At which pressure does the volume per atom of Cs2TiCl6 (Fm-3m) equal 26.28 Å³, within 0.30 Å³? Calculations with r2SCAN in GPAW 26.7.0 settle it. Settings are fixed in advance. They are 0, 2, 4 and 6 GPa, and runs are possible at these only.

The opening run uses 0 GPa. It yields 30.40 Å³. The value so far is too high. It is known that pressure lowers the volume per atom. The next setting is therefore 4 GPa. It gives 25.55 Å³. The runs at 0 GPa and 4 GPa lie on either side of the target. The setting 2 GPa lies between them. There the value is 27.29 Å³. Settings 2 GPa and 4 GPa are adjacent. One result lies above 26.28 Å³ and the other below. Neither falls within the tolerance. The search stops here. The nearest result is 25.55 Å³, from 4 GPa. A straight-line estimate for the target is about 3.2 GPa.